We want the band gap of SiGeO4 (P-42_1m) to come to 2.63 eV, within 0.03 eV, by changing the biaxial strain in the (100) plane. Calculations with PBEsol in CP2K show when it does. The choice is limited to -1.6, -0.8, 0, +0.8 and +1.6 %, the only settings at which runs can be made.

Start with −0.8 %: the result is 3.07 eV. We are too high, and a single run says nothing about the direction. So we also run at −1.6 %, which gives 3.24 eV. Draw a straight line through the last two results: it hits the target near +1.27 %. The nearest setting we can use is +1.6 %, and it gives 2.65 eV. That is close enough to the target of 2.63 eV, and we are done after three runs.

The following table summarises each run in the order of calculation.

```
strain (%)  band gap (eV)
−0.8                 3.07
−1.6                 3.24
1.6                  2.65
```